Which crystal, of 13 crystals of space group R3m, reaches a density of 5.4 g/cm³, within 0.1 g/cm³? Candidates are calculated singly with r2SCAN in VASP 6.6.1.

Each candidate's mean atomic mass, known beforehand, is given below.

| candidate | mean atomic mass (u) |
|---|---|
| Si2Ge5Sn3 | 77.54 |
| In5As2P2N | 79.99 |
| GaInAsN | 68.37 |
| MgTiO3 | 24.03 |
| In4BiAsP2 | 100.64 |
| CsRb3Li2In2Cl12 | 52.91 |
| MgZnCd2O4 | 47.31 |
| GaAlP2 | 39.66 |
| NbRe3Te4S4 | 107.51 |
| Si4Ge4SnC | 53.36 |
| RbScPBr | 60.33 |
| ScZnInO4 | 41.31 |
| SnSeS | 76.58 |

The choice is guided by earlier results for crystals of space group R3m: where the mean atomic mass is higher, the density is mostly higher as well. Starting with Si4Ge4SnC gives 4.3 g/cm³. Since the value is too low, SnSeS is tried next for its higher mean atomic mass of 76.58 u. It gives 5.0 g/cm³. A linear estimate from the last two results gives a mean atomic mass of about 89.85 u. The closest remaining candidate is In5As2P2N, with 79.99 u. It gives 5.4 g/cm³. The result lies within the tolerance, so this is the crystal being sought.